At which strain along [100] under uniaxial stress does the volume per atom of GaAlP2 (P-4m2) come to 21.08 Å³, within 0.02 Å³? We answer this with SevenNet-0 calculations in SevenNet 0.13.0. Only the settings -1.5, 0, +1.5 and +3 % are available for runs.

The first run, at 0 %, gives 20.89 Å³. It is known that stretching a crystal usually gives it more volume. With the value too low, the next setting is +3 %, and it gives 21.09 Å³. The run at +3 % gives 21.09 Å³, which meets the target. The search ends after two runs. Interpolated between runs, exactly 21.08 Å³ corresponds to about +2.85 %.